SmHfSi (I4/mmm) and its lattice parameter c: a scan of pressure

Runs with PBE in the unnamed plane-wave code are used to determine the pressure at which SmHfSi (I4/mmm) has a lattice parameter c of 15.99 Å, within 0.01 Å. The settings open to calculation are limited to 0, 2, 3 and 4 GPa.

At 3 GPa, the first calculation gives 15.92 Å. At this stage the result is too low. It is known that pressure usually shortens the lattice parameters, so the search moved to 0 GPa, which gave 16.15 Å. On a linear estimate from the two latest runs, the target lies near 2.1 GPa. The nearest setting is 2 GPa, giving 15.99 Å. This meets the target within the tolerance, so the search is complete after three runs.

For reference, the runs are summarised here in the sequence in which they were made.

```
pressure (GPa),c (Å)
3,15.92
0,16.15
2,15.99
```